For ZrHfTi3W3Si8 (Pmm2), the task is to find the biaxial strain in the (001) plane at which the density comes to 8.120 g/cm³, give or take 0.009 g/cm³. The runs were done with PET-OMAD-S in UPET 0.3.1. One thing to be aware of is that the setting cannot be varied freely. Runs are possible at -1.2, 0, +1.2 and +2.4 % and at no other values.

At +1.2 %, the starting point, the result is 8.016 g/cm³.

The current result is too low, and stretching a crystal usually lowers its density. Putting those two together, the next setting to try was -1.2 %. It gave 8.117 g/cm³. This is close enough to the target of 8.120 g/cm³, and the search ends after two runs.